I looked for the pressure at which LiBC (P6_3/mmc) has a volume per atom of 7.280 Å³, allowing 0.030 Å³ either way, and used PET-MAD-S 1.6 in UPET 0.3.1 for every run. The settings are limited to 0, 3, 6 and 12 GPa, so any run has to use one of them.

The first run, at 0 GPa, gave 7.533 Å³. The current value is too high. Pressure lowers the volume per atom, so I chose 3 GPa as the next setting. It gave 7.341 Å³. That moved toward the target without reaching it. I continued to 6 GPa and got 7.171 Å³. No setting met the tolerance. The target of 7.280 Å³ lies between the results for 3 GPa and 6 GPa, which are neighbouring settings, but neither result is close enough. The closer of the two is 3 GPa, at 7.341 Å³. A straight line between the two results reaches the target at about 4.1 GPa.